Finding the biaxial strain in the (0001) plane that gives Ti2Ga (P6_3/mmc) a chosen c-axis product of resistivity and mean free path

At which biaxial strain in the (0001) plane does the c-axis product of resistivity and mean free path of Ti2Ga (P6_3/mmc) reach 6.35 ×10⁻¹⁶ Ω m², within 0.20 ×10⁻¹⁶ Ω m²? Calculations with PBEsol in the unnamed plane-wave code answer this. The available settings are limited to -4.5, -3, -1.5 and 0 %.

The first run is at −1.5 % and gives 6.93 ×10⁻¹⁶ Ω m².

The result is too high, and one run cannot show the direction. So the next run is at 0 %, which gives 6.03 ×10⁻¹⁶ Ω m².

The target 6.35 ×10⁻¹⁶ Ω m² is bracketed by two neighbouring settings, −1.5 % and 0 %. Both results lie outside the tolerance. So no setting is found. The closest is 0 %, which gives 6.03 ×10⁻¹⁶ Ω m². Linear interpolation suggests about −0.5 %.